For ZrPtAs2Cl2 (P2/m), the question was which pressure would bring the lattice parameter b to 3.7145 Å, within 0.0200 Å. Runs with PBE+D3(BJ) in VASP 6.6.1 were made to settle it. Calculations were limited to the settings 0, 1.5, 3, 4.5 and 6 GPa.

We began at 3 GPa and obtained 3.6352 Å. The result so far was too low. Since pressure usually shortens the lattice parameters, the next run used 1.5 GPa, which gave 3.7145 Å. This was within the tolerance of the target, and the search ended after two runs.